We search for the strain along the line at right angles to a shortest lattice vector under uniaxial stress that brings the minimum direct gap of GeS (single layer) to 1.414 eV ± 0.008 eV, using PBEsol in GPAW. The accessible settings are limited to -1.2, 0, +1.2 and +2.4 %.

Starting from 0 % gives 1.378 eV. With the value too low and only one point so far, the next calculation is placed at -1.2 %, which yields 1.322 eV. A straight line through the two latest results crosses the target at roughly +0.8 %. With +1.2 % as the nearest available setting, the run gives 1.410 eV. This meets the target within the tolerance, which ends the search.